**Finding the pressure at which RuC3Br2O3 (C2/m) attains a target minimum direct gap**

The question here is at which pressure the minimum direct gap of RuC3Br2O3 (C2/m) reaches 4.19 eV, within 0.01 eV. I answered it with PBE0 calculations in the unnamed code. The crystal structures were relaxed beforehand with a different method, HSE06+D3. I could run the calculations only at the following settings: 0, 2, 4 and 8 GPa.

The starting point was 0 GPa, where the value came out as 4.33 eV.

Since the first result, taken at the outermost setting, was too high, only one direction was left to explore. The next run used 4 GPa and returned 4.19 eV.

Since this value lies within the tolerance, no further runs were needed, and the search took two runs in total.